The biaxial strain in the (0001) plane at which MgZnO2 (P-6m2) attains an elastic constant C12 of 206 GPa, within 3 GPa, is sought through calculations with PBEsol in Quantum ESPRESSO. Values exist only at -3, -2, -1 and 0 %, with no intermediate settings.

Run one, at 0 %, gives 138 GPa.

Since the result at the extreme setting was already too low, the search continues on the one remaining side with -2 %, which gives 180 GPa.

A straight line through the last two runs reaches the target at about -3.2 %, and the nearest available setting, -3 %, gives 206 GPa.

The result matches the target of 206 GPa within the tolerance, so the search ends after three runs.